The search varies the thickness of a film with (111) faces until the surface energy of Ru (fcc) matches 3.011 J/m² within 0.008 J/m², using r2SCAN+rVV10 in the unnamed plane-wave code. Runs are possible at 6.5, 10.9, 15.2 and 19.6 Å only.

The search begins at 19.6 Å, which yields 3.037 J/m². The first result, from a setting at the end of the range, lies above the target. The remaining settings all lie on one side, and the search picks 15.2 Å from them. This run returns 3.012 J/m². The value falls within the tolerance of the target, which ends the search.